# On the biaxial strain in the (001) plane required for a given strain normal to the plane of ScAlN2 (P4/mmm)

The aim is to find the biaxial strain in the (001) plane at which the strain normal to the plane of ScAlN2 (P4/mmm) equals 0.7 %, within a tolerance of 0.2 %. The calculations use HSE06 in VASP 6.6.1. The set of settings at which calculations were possible is limited to -2.4, -1.2, +1.2 and +2.4 %.

The starting point is −2.4 %, for which the calculation returns 1.8 %. The value obtained so far is too high. Since a crystal that is stretched in a plane usually gets thinner across it, the next run uses −1.2 %, which gives 0.8 %. The target is thus reached within the tolerance, and the search ends here.